**Search among films that contain germanium for a given ionisation energy**

The task is to find, among 10 films that contain germanium, one with an ionisation energy of 4.444 eV within 0.050 eV. Candidates are calculated one by one with PBE in CP2K 2026.2.

The band gap of each candidate is known from earlier calculations and is listed below.

```
candidate         crystal structure                    film  band gap (eV)
Si2Ge2PN3O2(100)                  –  10 Å, P at the surface          1.892
GeSiC2(110)                   I-42d        11.1 Å, H-capped          2.086
SiGe2Pb(11-20)                 P3m1                  10.4 Å          0.316
SiGe3(10-10)                 P6_3mc         7.0 Å, H-capped          1.008
GePb4C3(11-20)                 P3m1                   7.9 Å          0.208
Si2GeSn(11-20)                 P3m1        10.3 Å, H-capped          1.121
Ge5Te3SeS(010)                   Cm                   8.2 Å          0.898
Si2Ge(100)                     C2/m         5.9 Å, H-capped          1.674
Si5Ge(100)                     Imm2         3.9 Å, H-capped          2.152
GeSnO4(100)                 P-42_1m                   9.3 Å          1.460
```

Among films that contain germanium, a larger band gap has mostly gone with a higher ionisation energy in earlier results, and the search uses this as a guide.

Starting with Si2GeSn(11-20), the result is 4.639 eV.

Since the value lies above the target, SiGe3(10-10) is chosen next for its smaller band gap of 1.008 eV. It yields 4.575 eV.

Too high, so the search moves to a smaller band gap. The choice is Ge5Te3SeS(010), with 0.898 eV, which gives 4.841 eV.

Against the rule of thumb, Ge5Te3SeS(010) moved the result away from the target. The band gap alone does not decide the outcome. To lower the result, a crystal with a smaller band gap is taken: SiGe2Pb(11-20) (0.316 eV). Its result is 4.505 eV.

A straight line through the last two results puts the target at a band gap of about 0.210 eV. Of the crystals left, GePb4C3(11-20) comes nearest (0.208 eV) and gives 4.454 eV.

This crystal meets the target of 4.444 eV within the tolerance and is the one that was looked for.